The task is to find, among 8 films that contain selenium, one whose electron affinity is 3.663 eV within 0.020 eV. The electron affinity comes from BEEF-vdW calculations in VASP 6.6.1, run for one candidate at a time. All geometries come from an earlier relaxation with HSE06. The table lists the band gap for each candidate, as obtained in earlier calculations.

```
candidate          crystal structure    film  band gap (eV)
Ba2HfSe4(100)                 I4/mmm  12.8 Å           0.78
Mg2Cd3Te3Se2(010)                 Cm   6.7 Å           1.83
SnPb4TeSe4(010)                  R3m   8.7 Å           0.94
InHgPSe(11-20)                   R3m  10.5 Å           0.80
Sr5TeSe4(001)                   I4/m   6.3 Å           2.42
Pb2TeSe(010)                    C2/m   4.4 Å           1.32
SrAlGaSe4(101)                P4/nbm   7.2 Å           1.96
Zn4CdTe4Se(100)                 Imm2   4.3 Å           2.18
```

The choice follows a trend seen in earlier results for films that contain selenium: those with a larger band gap mostly have a smaller electron affinity. The first candidate is Sr5TeSe4(001), with an electron affinity of 2.428 eV. Too low. The next candidate is Pb2TeSe(010), whose band gap is smaller at 1.32 eV, and it gives 3.659 eV. The search ends with Pb2TeSe(010), whose value of 3.659 eV is within tolerance. It took two runs.